Task: find which of 9 crystals that contain phosphorus has a band gap of 1.3 eV, within 0.1 eV. The band gap is calculated for one candidate at a time with LDA in SIESTA. Relaxation of the structures had been done separately with r2SCAN. The table below gives the mean atomic mass of every candidate, known in advance.

```
candidate,structure,mean atomic mass (u)
GaIn2AsP2,Cc,73
Y4PIO4,C2/m,58
AlGaBiP,P3m1,84
MgRh6P4,P-6m2,70
In2AsP,P4/mmm,84
MgCdSi2As2P2,C2,51
Al2In3P5,R3m,55
GaIn3P4,P3m1,67
Ga3InP4,P-4m2,56
```

For crystals that contain phosphorus, earlier results link a higher mean atomic mass to a mostly smaller band gap. The next candidate is chosen on that basis.

1. Starting with GaIn3P4, the calculated band gap is 0.3 eV.
2. The value falls short of the target. Next is MgCdSi2As2P2, which has a lower mean atomic mass (51 u). Result: 1.4 eV.

The value agrees with 1.3 eV within tolerance, which identifies this crystal as the one being searched for.